Target: a gap between filled and empty levels of 0.9 eV, with a tolerance of 0.1 eV. Candidates: 10 point defects in crystals that contain silicon. Each is calculated in turn with HSE06 in the unnamed code.

The table below lists the distance to the site's neighbours for each candidate, taken from earlier calculations.

| candidate | crystal structure | defect | mean distance to neighbours (Å) |
|---|---|---|---|
| Si2N2O | Cmc2_1 | Pd-doped, cell of 60 atoms | 1.9493 |
| Ca2SiO4 | I4/mmm | 2.78% Se | 2.2139 |
| InCuSiSe4 | I-4 | B-doped, cell of 35 atoms | 2.0645 |
| CdCuAgSiSe4 | I-4 | Zn-doped, cell of 32 atoms | 2.5558 |
| CuAgHgSiSe4 | I-4 | Bi-doped, cell of 32 atoms | 2.8485 |
| Y2Si2O7 | P2_1/m | Sb-doped, cell of 44 atoms | 1.9494 |
| ZnCu2SiS4 | Pmn2_1 | In-doped, cell of 32 atoms | 2.6447 |
| Cu2SiS3 | Cc | 12.5% V | 2.2469 |
| Cu2HgSiTe4 | I-42m | Bi-doped, cell of 40 atoms | 3.0373 |
| CdCu2SiS4 | Pmn2_1 | Sb-doped, cell of 32 atoms | 2.4907 |

Earlier results for point defects in crystals that contain silicon point to a trend. A larger distance to the site's neighbours mostly comes with a smaller gap between filled and empty levels, so we pick candidates accordingly.

For Sb-doped Y2Si2O7, the first crystal calculated, the gap between filled and empty levels is 2.1 eV. The last value is too high. A larger distance to the site's neighbours points to Cu2SiS3 with 12.5% V, at 2.2469 Å, which gives 0.9 eV. The result is close enough to 0.9 eV, so we have found the crystal we were after.